Using CHGNet 0.3.0 in the chgnet package, we calculate the density of 14 crystals that contain nitrogen one at a time until one reaches 7.96 g/cm³, within 0.20 g/cm³.

The mean atomic mass is known for all candidates. The table collects it.

| candidate | mean atomic mass (u) |
|---|---|
| ScGaIn2N4 (P3m1) | 50.0 |
| NbN (WC type) | 53.5 |
| Al2GaB3P3N3 (P31m) | 24.3 |
| Ti4AlN3 (P6_3/mmc) | 32.6 |
| AlBN2 (P3m1) | 16.5 |
| Li6Br3N (I4/m) | 29.5 |
| Ti4CN3 (Cmmm) | 30.7 |
| Ge3N4 (P31c) | 39.1 |
| ScAl7N8 (P3m1) | 21.6 |
| Sc2AlN3 (Immm) | 26.5 |
| Ti8Al4CN3 (P-3m1) | 34.1 |
| GaInN2 (R3m) | 53.1 |
| ScAlN2 (P4/nmm) | 25.0 |
| V2W3C2N3 (Pm) | 71.9 |

Among crystals that contain nitrogen, a higher mean atomic mass mostly goes with a higher density, according to earlier results. This guides our next pick.

Our first choice, Ti4AlN3, yields 4.72 g/cm³.

The value is too low. Next comes GaInN2, whose mean atomic mass of 53.1 u is higher, and it gives 6.38 g/cm³.

Since the value lies below the target, we move to a higher mean atomic mass and take V2W3C2N3, at 71.9 u. It yields 12.19 g/cm³.

The last two results, on a straight line, place the target at a mean atomic mass near 58.2 u. NbN lies closest with 53.5 u and gives 7.99 g/cm³.

So this is the crystal we want. The search takes four runs in total.